The target is a shear modulus of 15.36 GPa, with a tolerance of 0.30 GPa, and the candidates are 11 crystals that contain cadmium. Their shear modulus is calculated one by one with PBE+D3(BJ) in Quantum ESPRESSO.

The following table collects the volume per atom of every candidate, taken from earlier calculations.

```
candidate,structure,volume per atom (Å³)
MgCdCl4,P2/m,23.81
CdO,rock salt,13.30
CdSnBr6,R3,31.21
CdO,P4_2/mnm,17.36
RbCdBr3,cubic perovskite,33.35
CdGeBr6,R3,29.46
Mg2CdCl6,P-31m,23.18
CdCl2,CdI2 type,25.01
CdO,zinc blende,16.67
Cd2I3Cl,R-3m,33.67
MgCd2Cl6,P-31m,24.15
```

Earlier results for crystals that contain cadmium indicate that a larger volume per atom mostly goes together with a lower shear modulus. The choice of candidates was based on this.

The first calculation is made for MgCdCl4 and gives 10.74 GPa.

As this is below the target, the next candidate is Mg2CdCl6, whose volume per atom of 23.18 Å³ is smaller. Its calculation yields 11.30 GPa.

Since the result lies below the target, the next candidate should have a smaller volume per atom. This is CdO (P4_2/mnm), with 17.36 Å³, and its calculation gives 11.87 GPa.

This is too low, so a crystal with a smaller volume per atom is tried next: CdO (zinc blende), whose volume per atom is 16.67 Å³. It gives 15.15 GPa.

Since this lies within the tolerance, the crystal in question is the one sought, and the search stops after four runs.